We look for the share of S replaced by Se that brings the lattice parameter a of Li2GeS3 (Cc) to 6.9120 Å, with a tolerance of 0.0200 Å. Each run uses PBE in GPAW. You can run the calculation only at 0, 33.3, 66.7, 83.3 and 100 %.

At 100 %, the first calculation yields 6.9805 Å. The first value is too high, and the setting behind it already lies at the edge of the range. The remaining candidates all lie on one side, and 83.3 % comes next. It yields 6.9116 Å. The run at 83.3 % gives 6.9116 Å, close enough to 6.9120 Å. You stop here after two runs. If you interpolate between the runs, you get about 83.4 % for exactly 6.9120 Å.